Among 11 crystals that contain silicon, I looked for one with a formation energy of -1.717 eV/atom, within 0.070 eV/atom, calculating one at a time with MACE-MPA-0 in MACE.

From calculations done before, the volume per atom of each candidate is as follows:

```
candidate   structure  volume per atom (Å³)
Co8Si7Ge           R3                  10.9
TiWSi            Cmcm                  14.9
Si14Ge4SnC         P1                  20.5
SiAs2O7        P6_3/m                  13.6
Si3Sn              P3                  23.9
YScSi3N4O3       Cmm2                  11.6
GaFe2Si         P-6m2                  14.0
Si3Sn3N8           Cc                  13.7
WSiSn            Cmcm                  16.3
Ti3IrSi4           Pm                  14.3
MgAg2SiS4        Aem2                  22.2
```

To choose, I relied on what earlier results show for crystals that contain silicon: where the volume per atom is larger, the formation energy is mostly higher too. Starting with MgAg2SiS4, I got a formation energy of -0.646 eV/atom. That is too high, so the next candidate needed a smaller volume per atom: WSiSn, with 16.3 Å³. It gave 0.274 eV/atom. Against the rule of thumb, WSiSn took the result further from the target, which shows that the volume per atom isn't all that matters. To bring the value down, I chose YScSi3N4O3, with a smaller volume per atom of 11.6 Å³, and it gave -2.113 eV/atom. Going by a straight line through the last two results, a volume per atom of about 12.4 Å³ should hit the target. That made SiAs2O7, with 13.6 Å³, the next choice, and it gave -1.695 eV/atom. That matches the target of -1.717 eV/atom, so the search among the crystals ended here after four runs.